**Films with (11-20) faces that contain arsenic: looking for a suitable ionisation energy**

Here is the search for an ionisation energy of 4.67 eV, within 0.03 eV, among 12 films with (11-20) faces that contain arsenic. The ionisation energy was calculated for one candidate at a time, with PBEsol in VASP.

The candidates' band gaps, from calculations done earlier, are set out in this table:

| candidate | crystal structure | film | band gap (eV) |
|---|---|---|---|
| RbAsF6(11-20) | R-3 | 7.6 Å | 5.4 |
| AlIn4As2P3(11-20) | R3m | 4.2 Å | 1.7 |
| Cd2AsBr(11-20) | P3m1 | 4.2 Å | 1.1 |
| Ga3In2SbAs4(11-20) | R3m | 4.2 Å | 1.4 |
| GaIn2As2P(11-20) | P3m1 | 6.2 Å | 0.4 |
| AlInAs2(11-20) | R3m | 4.2 Å | 1.7 |
| B5SbAs4(11-20) | R3m | 3.4 Å | 1.0 |
| Tl3AsSe3(11-20) | R3m | 9.8 Å | 1.0 |
| B3SbAs2(11-20) | P3m1 | 3.5 Å | 1.0 |
| Al3InSb3As(11-20) | R3m | 8.7 Å | 0.5 |
| GaAs(11-20) | wurtzite | 4.0 Å | 1.7 |
| LiInAsCl(11-20) | R3m | 6.3 Å | 1.0 |

Within films with (11-20) faces that contain arsenic, earlier results point to a higher ionisation energy for those with a larger band gap in most cases, so I used that as a guide.

RbAsF6(11-20) was calculated first and gave an ionisation energy of 9.47 eV. Too high, so I moved to a crystal with a smaller band gap, namely Al3InSb3As(11-20) (0.5 eV), which gave 4.69 eV. This crystal fits the target, so no further candidates needed checking.